Setting the band gap of Bi2TeSe2 (R-3m) by share of Se replaced by S

For Bi2TeSe2 (R-3m), we look for the share of Se replaced by S that brings the band gap to 0.7 eV, to within 0.1 eV, using LDA calculations in GPAW with local orbitals. The geometries come from an earlier relaxation with HSE06+D3. For this, the options are 0, 33.3, 66.7, 83.3 and 100 %, with nothing outside that list.

The first run, at 83.3 %, gives 1.1 eV. This is too high, and the right direction is not yet known. At 100 %, the second run gives 1.2 eV. The last step went the wrong way, so the next run is at 66.7 %, on the other side. It gives 1.0 eV. Still not far enough, although the direction was right. At 33.3 %, the result is 0.9 eV. Right direction, but still short of the target. The next run is further along, at 0 %, and gives 0.7 eV. This result is within tolerance, and the search is done.